**Finding the biaxial strain in the (001) plane that gives ZrHfTi2O8 (C222) a chosen volume per atom**

The question is at which biaxial strain in the (001) plane the volume per atom of ZrHfTi2O8 (C222) reaches 12.764 Å³, within 0.020 Å³. Calculations with PBEsol in the unnamed plane-wave code answer it. The permitted settings are -1.5, -0.75, 0, +0.75 and +1.5 %. Runs at other settings are not possible.

The first run, at 0 %, gives 12.681 Å³. The value so far is too low. It is known that stretching a crystal usually gives it more volume. The next setting is chosen on the side this points to. That setting is +1.5 %. It gives 12.828 Å³. The last two runs define a straight line. It meets the target at about +0.85 %. At +0.75 %, the nearest setting, the value is 12.754 Å³. This is close enough to the target. No further runs are needed.